### Tuning the minimum optical phonon frequency of ZrHf3O8 (I-42m) by varying the biaxial strain in the (001) plane

Runs with r2SCAN in the unnamed plane-wave code were used to locate the biaxial strain in the (001) plane at which the minimum optical phonon frequency of ZrHf3O8 (I-42m) equals 63.3 cm⁻¹ to within 0.8 cm⁻¹. We can run the calculations at -2, -1, 0 and +1 % and at no other setting.

At +1 %, the first calculation gives 36.2 cm⁻¹. The opening run was at the limit of the settings and gave too low a value. All other settings are therefore on the same side, and -1 % came next. It returned 61.0 cm⁻¹. The last step helped but did not go far enough. At -2 %, further in the same direction, the result is 64.9 cm⁻¹. There is no setting between -2 % and -1 %, and the target of 63.3 cm⁻¹ sits between their results without either being within the tolerance. The closest is -2 %, giving 64.9 cm⁻¹. A linear estimate for the target is about -1.6 %.

Here are all the runs described above, in the order they were made:

```
strain (%),min. optical phonon at Γ (cm⁻¹)
1,36.2
-1,61.0
-2,64.9
```